## MgO (rock salt): entropy at 298 K against share of Mg replaced by Zn

At which share of Mg replaced by Zn does the entropy at 298 K of MgO (rock salt) reach 18.54 J/(K·mol of atoms), to within 0.50 J/(K·mol of atoms)? Calculations with PET-OMAD-S in UPET 0.3.1 answer this. Runs are possible only at 0, 25, 50, 75 and 100 %.

The first run, at 75 %, gives 21.35 J/(K·mol of atoms). The value is above the target. With only one run the direction is unclear, so 50 % is tried next, giving 18.72 J/(K·mol of atoms). The result is within the tolerance. The search is complete after two runs.